Goal: find the share of P replaced by Ge at which the lattice parameter a of BP (R-3m) reaches 3.2763 Å, within 0.0010 Å. Calculated with GFN1-xTB in tblite. The available settings are 0, 3.12, 6.25 and 12.5 %. Nothing in between can be run.

Initial setting 6.25 %. Got 3.2598 Å. Too low. One run does not show which way to go. Second run at 3.12 %: 3.2539 Å. From a straight line through the last two results: about 15.0 %. Nearest setting, 12.5 %, gives 3.2761 Å. 3.2761 Å at 12.5 %. Close enough to 3.2763 Å. Search finished after three runs.

Here are the runs in the order they were done.

| share replaced (%) | a (Å) |
|---|---|
| 6.25 | 3.2598 |
| 3.12 | 3.2539 |
| 12.5 | 3.2761 |